# Biaxial strain in the (0001) plane and the volume per atom of InN (wurtzite)

The task is to find the biaxial strain in the (0001) plane that brings the volume per atom of InN (wurtzite) to 16.58 Å³. A deviation of up to 0.04 Å³ is accepted. We use PBE in VASP 6.6.1. We can compute results at 0, +1.2, +2.4 and +3.6 %, and at no other setting.

We start at 0 %. The result is 16.09 Å³. The value so far is too low. It is known that stretching a crystal usually gives it more volume. The next run therefore used +1.2 % and gave 16.33 Å³.

Drawing a straight line through the last two results gives about +2.5 %. The run at +2.4 %, the nearest setting, yields 16.57 Å³. The value falls within the tolerance. The search took three runs in all.